Which of 12 crystals that contain sodium has a maximum zone-centre phonon frequency without LO shift of 297 cm⁻¹, within 20 cm⁻¹? The maximum zone-centre phonon frequency without LO shift is calculated with PET-MAD-S 1.6+D3(BJ) in UPET, one candidate at a time. Values of the bulk modulus for all candidates, known from earlier calculations, are given here.

```json
[
  {"candidate": "NaHgSb", "structure": "P6_3/mmc", "bulk modulus (GPa)": 31.66},
  {"candidate": "Na3Li3I2Cl4", "structure": "P2/m", "bulk modulus (GPa)": 28.77},
  {"candidate": "NaYF4", "structure": "R-3m", "bulk modulus (GPa)": 60.18},
  {"candidate": "NaCdF3", "structure": "cubic perovskite", "bulk modulus (GPa)": 68.44},
  {"candidate": "NaBiF4", "structure": "R-3m", "bulk modulus (GPa)": 49.89},
  {"candidate": "NaIn2AgS4", "structure": "C2/m", "bulk modulus (GPa)": 62.95},
  {"candidate": "NaAsF4", "structure": "R-3m", "bulk modulus (GPa)": 68.21},
  {"candidate": "Na2MoSnO6", "structure": "R-3", "bulk modulus (GPa)": 154.10},
  {"candidate": "NaLiZrMoO6", "structure": "R3", "bulk modulus (GPa)": 94.57},
  {"candidate": "NaGaTeS", "structure": "R3m", "bulk modulus (GPa)": 28.84},
  {"candidate": "NaSbF4", "structure": "R-3m", "bulk modulus (GPa)": 59.24},
  {"candidate": "NaLiHfMoO6", "structure": "R3", "bulk modulus (GPa)": 99.09}
]
```

Within crystals that contain sodium, the maximum zone-centre phonon frequency without LO shift has mostly been higher where the bulk modulus is higher, according to earlier results. This rule, limited to crystals that contain sodium, steers the choice of candidates.

We begin with NaLiZrMoO6. Its maximum zone-centre phonon frequency without LO shift comes out as 884 cm⁻¹.

Because this is too high, we try Na3Li3I2Cl4, which has a lower bulk modulus (28.77 GPa), and obtain 299 cm⁻¹.

At 299 cm⁻¹, the value for Na3Li3I2Cl4 is close enough to 297 cm⁻¹, so the search is complete after two runs.